The search covers 12 crystals of space group R3. Target: a band gap of 2.5 eV, within 0.1 eV. Each run is one PBEsol calculation in Quantum ESPRESSO 7.5 for one candidate.

Earlier calculations give the formation energy of each candidate:

| candidate | formation energy (eV/atom) |
|---|---|
| NaLiIr2O6 | -1.10 |
| CaMgSiCO6 | -2.44 |
| TaNb5N6 | -0.92 |
| Ga3InC6N12 | -0.04 |
| TiMnCr2O6 | -2.21 |
| Hf2InCuO6 | -2.50 |
| ScAl2Ga5O12 | -2.42 |
| ScGa2BiO6 | -2.12 |
| Zr3HfZn4O12 | -2.64 |
| V2AgHO6 | -1.67 |
| Co3NiSi3Ge | -0.54 |
| Li2TaNbS6 | -1.06 |

Among crystals of space group R3, earlier results link formation energy and band gap: those with a higher formation energy mostly have a smaller band gap. This helps us pick.

1. First candidate: CaMgSiCO6. Result: 4.1 eV.
2. Too high. We move to a higher formation energy and pick V2AgHO6, whose formation energy is -1.67 eV/atom. This gives 1.0 eV.
3. A straight line through the last two results reaches the target at a formation energy near -2.04 eV/atom. The closest candidate still left is ScGa2BiO6 (-2.12 eV/atom), which gives 3.0 eV.

Result: no match. By the search rule and the data so far, the formation energy should lie between -2.12 eV/atom and -1.67 eV/atom. The remaining candidates all fall outside this range. Closest result: ScGa2BiO6, with 3.0 eV.